# Adjusting biaxial strain in the (0001) plane to obtain a given volume per atom for YGaN2 (P3m1)

For YGaN2 (P3m1), we seek the biaxial strain in the (0001) plane that brings the volume per atom to 15.026 Å³, allowing a deviation of 0.020 Å³. The values come from SevenNet 0.13.0 calculations with SevenNet-l3i5. Calculations are available at -3, -2, -1 and 0 % and at no other settings.

A first calculation is made at −3 % and returns 14.712 Å³. The value so far is too low. Since stretching a crystal usually gives it more volume, the next setting is −2 %, which gives 14.872 Å³. Drawing a straight line through the two latest points, one expects the target at roughly −1.0 %. At −1 %, the nearest setting available, the calculation gives 15.022 Å³. With this result inside the tolerance, the search stops here, having taken three runs.